Tuning the band gap of MgSn3O4 (P4mm) by pressure

Target: band gap of MgSn3O4 (P4mm) equal to 0.678 eV, tolerance 0.040 eV. Variable: pressure. Method: LDA. Program: CP2K. Structural relaxation was performed separately, with PBE+D3(BJ). Runs are available only at the following settings: 0, 2, 4, 6 and 8 GPa.

Run 1, at 0 GPa: 0.981 eV. The initial run, at the outermost available setting, gave a value that is too high. One side of the range is left. 2 GPa is tried next and yields 0.672 eV.

This is within the tolerance, and the search ends. Interpolating between the calculated points, 0.678 eV corresponds to a setting of about 1.96 GPa.